At which thickness of a film with (11-20) faces does the ionisation energy of GaAs (wurtzite) reach 5.201 eV, within 0.020 eV? I answer this question with PBEsol calculations in VASP. I can only run the calculation at the following settings: 6, 8, 10 and 12 Å.

A run at 6 Å comes first, and it yields 5.335 eV. Since I began at an extreme setting and the value was too high, every remaining candidate lies on one side of it. I therefore move to 8 Å and obtain 5.205 eV. That meets the tolerance, and the search is complete.